Selection from crystals of space group P3m1 for a given Grüneisen parameter

Looking among 9 crystals of space group P3m1 for a Grüneisen parameter of 0.508 within 0.020. Grüneisen parameter is calculated for one candidate at a time, with PBEsol in VASP 6.6.1. Shear modulus for each candidate, from earlier calculations:

| candidate | shear modulus (GPa) |
|---|---|
| Al2GaSb3 | 30 |
| Ga2PN | 57 |
| HgCdTe2 | 13 |
| In2AsP | 28 |
| AlInP2 | 37 |
| Ga2BAs3 | 53 |
| GaAlN2 | 113 |
| AlGa2As3 | 42 |
| CaGaSnH | 33 |

For crystals of space group P3m1, earlier results link a higher shear modulus mostly to a larger Grüneisen parameter, which guides the next choice.

Run 1 is Ga2BAs3, with Grüneisen parameter at 0.792. To bring the result down, In2AsP was tried, having a lower shear modulus of 28 GPa. It gives 0.567. By a straight line through the last two points, the target lies near 21 GPa in shear modulus. HgCdTe2 (13 GPa) is nearest and gives 0.509. This is the crystal sought, found after three runs.